# Screening films that contain sodium by ionisation energy

The task is to find, among 10 films that contain sodium, one with an ionisation energy of 4.4 eV within 0.2 eV. Candidates are calculated one after another using HSE06@PBE in GPAW 26.7.0. Each crystal structure was first relaxed with PBE, and the calculations were then performed on the relaxed structures.

The table below lists the band gap of every candidate, taken from earlier calculations.

```
candidate,crystal structure,film,band gap (eV)
RbNaHI(110),P4mm,9.2 Å,4.057
Na3AsS4(001),P-42_1c,7.2 Å,3.304
NaLiCl2O8(010),Amm2,10.2 Å,7.393
KNaTe(001),Pnma,14.1 Å,2.494
Na2HgO2(100),I4/mmm,6.9 Å,2.432
NaInF4(11-20),R-3m,3.9 Å,6.916
Na2TaNbO6(11-20),R-3,11.1 Å,4.630
Na2ZnGeO4(010),C2/m,4.5 Å,2.499
NaF(001),rock salt,9.4 Å,7.657
NaBr(001),rock salt,6.0 Å,5.402
```

For films that contain sodium, previous calculations suggest that the band gap and the ionisation energy tend to rise together. We choose the next candidate on that basis. The search begins with Na2TaNbO6(11-20), for which the result is 7.6 eV. The value lies above the target, and the next choice is therefore Na2HgO2(100), with a smaller band gap of 2.432 eV. Its result is 4.5 eV. That is within the tolerance, so the search ends here after two runs.